# Pressure as a route to a target band gap in Sr2ZrTiO6 (I4/m)

At what pressure does the band gap of Sr2ZrTiO6 (I4/m) reach 2.793 eV within 0.006 eV? Runs with PBEsol in Quantum ESPRESSO 7.5 settle this. Calculations are available only at 0, 1.5, 3 and 6 GPa, so the answer must be chosen from these settings.

In the first run, at 0 GPa, the value obtained is 2.733 eV. A value below the target at the extreme first setting leaves only the settings on one side. Of these, 1.5 GPa comes next and yields 2.765 eV. A linear estimate places the target at about 2.8 GPa. At 3 GPa, the nearest available setting, the result is 2.796 eV. The result is within the tolerance, which ends the search after three runs.